The aim is to find the biaxial strain in the (110) plane at which ZrO2 (P4_2/nmc) has a density of 6.031 g/cm³, to within 0.020 g/cm³. Calculations use MACE-MPA-0 in MACE 0.3.16. Calculations can be done at -3.6, -2.4, -1.2 and 0 % only, which sets the resolution of the answer.

We start at 0 % and obtain 5.799 g/cm³. The value so far is too low. Since stretching a crystal usually lowers its density, the next run moves to −1.2 %. It gives 5.910 g/cm³.

Drawing a straight line through the last two points gives about −2.5 %. The nearest setting we can use, −2.4 %, yields 6.023 g/cm³. This is within the tolerance, so the search stops here.